We look for the biaxial strain in the (0001) plane at which ReMo3S8 (P-6m2) has a density of 6.16 g/cm³ (to within 0.03 g/cm³), using PBE+D3(BJ) in the unnamed plane-wave code. Runs can be performed at -3, -1.5, 0, +1.5 and +3 %, but not at any intermediate setting.

A first run at +3 % gives 5.61 g/cm³.

The result so far is too low. Since stretching a crystal usually lowers its density, we move to +1.5 %, which gives 5.75 g/cm³.

Fitting a straight line to the last two runs gives about −2.9 %. Running at −3 %, the nearest setting, yields 6.14 g/cm³.

This matches the target of 6.16 g/cm³ within the tolerance, so the search ends.